At which share of Ca replaced by Sr does the volume per atom of CaF2 (fluorite) reach 15.995 Å³, to within 0.100 Å³? Calculations with PBEsol in VASP are used to find out. A run may be requested at 0, 25, 50, 75 and 100 %, but not at any other setting.

The first run, at 0 %, gives 13.316 Å³. With the first run already at an end of the range and its value too low, there was just one direction left to go. Moving that way to 25 % gave 13.982 Å³. We are closer but not yet there. A run further on, at 50 %, yields 14.644 Å³.

Moving in the same direction, since the last step did not go far enough, we try 75 % and obtain 15.310 Å³. The direction was right, but the step fell short, so we continue to 100 %. The result is 15.987 Å³. The value lies inside the tolerance, so the search finishes with five runs.